TaPtS4 (P2/m): pressure required for a given lattice parameter b

Problem: at which pressure does the lattice parameter b of TaPtS4 (P2/m) reach 3.508 Å, within 0.001 Å? Calculations with r2SCAN+D3(BJ) in VASP 6.6.1 answer this. The set of settings for which results can be obtained is limited to 0, 0.5, 1 and 2 GPa.

A first calculation at 1 GPa returns 3.499 Å. With the value too low, the next setting is chosen on the side indicated by physics: pressure usually shortens the lattice parameters. This gives 0.5 GPa, with the result 3.504 Å.

A straight line through the last two runs reaches the target at about 0.10 GPa. The nearest available setting is 0 GPa, which gives 3.510 Å. No setting meets the tolerance. The target 3.508 Å lies between the results for 0 GPa and 0.5 GPa, which are neighbours, but neither result is close enough. The closest is 0 GPa, with 3.510 Å. A straight line between the two results reaches the target at about 0.17 GPa.